**SnSb2Te4 (single layer): finding the biaxial strain in its plane that gives a wanted band gap**

This entry tracks a search for the biaxial strain in its plane that brings the band gap of SnSb2Te4 (single layer) to 0.55 eV, within 0.01 eV, using PBE calculations in GPAW. Bear in mind that we can only look at -1.2, 0, +1.2 and +2.4 %, since those are the settings for which runs can be done here.

Starting from 0 %, the first result is 0.62 eV.

That is too high, and one run alone does not show which way to move, so a second run was made at +1.2 %. It gives 0.55 eV.

That meets the target within the tolerance, which ends the search after two runs.